Volume per atom of K2PdCl4 (P4/mmm) as a function of biaxial strain in the (001) plane

Which biaxial strain in the (001) plane gives K2PdCl4 (P4/mmm) a volume per atom of 28.685 Å³ within 0.040 Å³? Calculations with SCAN in VASP 6.6.1 answer this. Runs are restricted to -0.75, 0, +0.75 and +1.5 %, with no intermediate settings possible.

At +1.5 %, the first calculation yields 29.243 Å³.

The search moves to +0.75 %, because the value is too high and stretching a crystal usually gives it more volume. The result there is 28.961 Å³.

A straight line through the two latest results crosses the target at roughly +0.02 %. With 0 % as the nearest available setting, the run gives 28.689 Å³.

The tolerance is met, and the search concludes.